# A target effective hole mass sought within crystals that contain scandium

Which of 13 crystals that contain scandium has an effective hole mass of 1.95 mₑ, to within 0.06 mₑ? Candidates are calculated one after another with PBEsol in the unnamed plane-wave code.

For each candidate, the minimum direct gap is available from earlier work and appears in the table below.

| candidate | structure | minimum direct gap (eV) |
|---|---|---|
| Sc4InBN6 | P3m1 | 0.99 |
| ScAlInAs3 | Imm2 | 1.13 |
| LaSc2S4I | P4/mmm | 0.69 |
| ScAlGa4In2Se12 | P1 | 0.84 |
| LaSc2BiO6 | R3 | 2.98 |
| ScAlBi2O6 | R3 | 1.79 |
| ScAuC | P6_3mc | 0.49 |
| ScAlO3 | cubic perovskite | 2.27 |
| YSc3InN5 | Imm2 | 0.61 |
| YScTa2O8 | C2 | 3.92 |
| La2Sc2Ga2InN7 | Imm2 | 0.52 |
| ScAl2BiO6 | I-42m | 2.65 |
| Sc3Al2InN6 | C2/m | 0.77 |

Previous results for crystals that contain scandium suggest that the effective hole mass is mostly larger when the minimum direct gap is larger, and the candidates are chosen accordingly. Sc4InBN6 is taken as the starting candidate, and its effective hole mass is found to be 0.63 mₑ. This lies below the target. With its larger minimum direct gap of 1.79 eV, ScAlBi2O6 is calculated next and gives 1.02 mₑ. A straight line through the last two results puts the target at a minimum direct gap of about 3.70 eV. Among the remaining candidates, YScTa2O8 comes nearest, with 3.92 eV, and it gives 1.98 mₑ. This is close enough to the target of 1.95 mₑ, and the search concludes with this crystal after three runs.